**Tuning the density of states near the Fermi level of MoN (WC type) through the share of Mo replaced by Ta**

Which share of Mo replaced by Ta brings the density of states near the Fermi level of MoN (WC type) to 0.344 states/eV per atom, within 0.020 states/eV per atom? PBEsol calculations in VASP give the answer. Runs are possible only at 0, 33.3, 66.7 and 100 %.

A first run at 33.3 % yields 0.483 states/eV per atom.
That is too high, and one run does not show which way to go, so a second run follows at 66.7 %: 0.338 states/eV per atom.
That is close enough to the target of 0.344 states/eV per atom, and the search stops after two runs.
Exactly 0.344 states/eV per atom would lie at about 65.3 %, interpolated between runs.